Using PBEsol in CP2K, we search for the biaxial strain in the (0001) plane at which the minimum direct gap of Hf3Ge3N8 (P-6) lies within 0.007 eV of 1.511 eV. We start from structures that had already been relaxed with r2SCAN. The setting cannot be varied freely here, because results can be obtained at -3, -2, -1 and 0 % and at no other values.

Our first run is made at 0 %, and it gives 1.524 eV. The first run sat at the very edge of the available settings, and its value came out too high. That leaves only one direction in which to move, so the next run uses −1 %. The result is 1.507 eV.

Since this is close enough to the target of 1.511 eV, no further runs are needed. To hit 1.511 eV exactly, interpolation between the runs suggests a setting of about −0.76 %.